### Finding the strain along [1-100] under uniaxial stress that gives GaN (wurtzite) a desired density

At which strain along [1-100] under uniaxial stress does the density of GaN (wurtzite) come to 5.95 g/cm³, within 0.01 g/cm³? We settle this by calculations with PET-OMat-S in UPET. Calculations are available only at the following settings: -2, -1, 0, +1 and +2 %.

Starting at +2 %, the result is 5.85 g/cm³. The value so far is too low. Since stretching a crystal usually lowers its density, the next setting to try is +1 %, which gives 5.88 g/cm³. Drawing a straight line through the two most recent results, the target lies at roughly −1.3 %. At the nearest setting, −1 %, the result is 5.95 g/cm³. The result lies within the tolerance of the target value, so no further runs are needed.

For reference, all of the runs discussed so far are collected in the following table in the order in which they were made.

```
strain (%)	density (g/cm³)
2	5.85
1	5.88
-1	5.95
```